I am looking for the strain along [001] under uniaxial stress at which the band gap of Sr2TiSnO6 (I4/m) comes to 2.773 eV (within 0.006 eV), using PBE in VASP. I can only run calculations at the following settings: 0, +1, +2 and +3 %.

My first calculation was at 0 %. The result is 2.817 eV. Since the first value, taken at one end of the available settings, was too high, the remaining candidates all lie on a single side. Next comes +2 %, and it gives 2.753 eV. Drawing a straight line through the last two results, I estimate the target at roughly +1.4 %. I ran the closest available setting, +1 %, and got 2.784 eV. I found no setting that works. The target of 2.773 eV falls between the results for +1 % and +2 %, and there is no available setting between these two. Both results miss the tolerance. The closest is +1 %, at 2.784 eV. Interpolating linearly, I estimate that the target would be reached at about +1.4 %.